Which of these 16 crystals of three elements has a density of 10.06 g/cm³, within 0.30 g/cm³? Each candidate is calculated in turn, with PBE in VASP 6.6.1. Candidates and their known mean atomic mass:

| candidate | mean atomic mass (u) |
|---|---|
| MnPtO4 (Cmmm) | 52.34 |
| Au2SnBi (P-6m2) | 180.41 |
| LiTiO2 (I4_1/amd) | 21.70 |
| TiCrN2 (P6_3/mmc) | 31.97 |
| Si3GeO8 (C2) | 23.74 |
| GdCuPb (P6_3/mmc) | 142.67 |
| Al4CoCu (P4/mmm) | 38.40 |
| YCdPd (half-Heusler) | 102.58 |
| ZrCoP (P-62m) | 60.38 |
| TlCuO2 (P6_3/mmc) | 74.98 |
| HfTi6C7 (R-3m) | 39.27 |
| NiPdSi4 (P4/mmm) | 46.24 |
| Cs2BrCl (C2/m) | 95.29 |
| Al3Sb2As (P-4m2) | 66.56 |
| AlCuSe2 (I-42d) | 62.12 |
| Zr2CuPt (P4/mmm) | 110.27 |

In crystals of three elements, the density is mostly higher where the mean atomic mass is higher. Earlier results show this, and we use it to choose. First candidate: TlCuO2, giving 7.73 g/cm³. The last result is too low. So a crystal with a higher mean atomic mass is next: Zr2CuPt, with 110.27 u. It gives 10.07 g/cm³. This crystal matches the target 10.06 g/cm³. The search stops after two runs.